This entry determines the biaxial strain in the (001) plane at which the volume per atom of GaIn3SbAs3 (Pmm2) reaches 28.600 Å³, within 0.040 Å³, using PBEsol calculations in VASP. Runs exist for -1, 0, +1 and +2 % only.

A first calculation at −1 % returns 28.071 Å³. Given that stretching a crystal usually gives it more volume, and that the present result is too low, the search continues with 0 %. The value there is 28.342 Å³. A straight line through the last two runs reaches the target at about +1.0 %. The nearest available setting is +1 %, which gives 28.601 Å³. Here the result is close enough to 28.600 Å³ to fall within the tolerance, which ends the search.